In this section I look among 8 crystals that contain mercury for one whose elastic constant C33 is 176.18 GPa, to within 3.00 GPa. Each candidate was calculated in turn with PBE+D3(BJ), using CP2K. Earlier calculations provide the volume per atom of every candidate, and I collect them here.

| candidate | structure | volume per atom (Å³) |
|---|---|---|
| Ag2Hg | P6/mmm | 18.76 |
| ZnHgS2 | R3m | 22.65 |
| CdHgTeS | P-4m2 | 30.26 |
| ZnHgSe2 | P3m1 | 26.15 |
| CdHgS2 | P-4m2 | 25.72 |
| Cd2HgSeS2 | P3m1 | 26.88 |
| BaHgO2 | R-3m | 24.73 |
| ZnHgS2 | P6_3mc | 22.65 |

Earlier results for crystals that contain mercury show that those with a larger volume per atom mostly have a lower elastic constant C33. I use this to guide the choice of the next candidate. The search starts with Cd2HgSeS2. Its elastic constant C33 is 82.35 GPa. As the value is too low, I went on to Ag2Hg, whose volume per atom of 18.76 Å³ is smaller. The calculation gives 178.05 GPa. This crystal is the one sought, and two runs were enough to find it.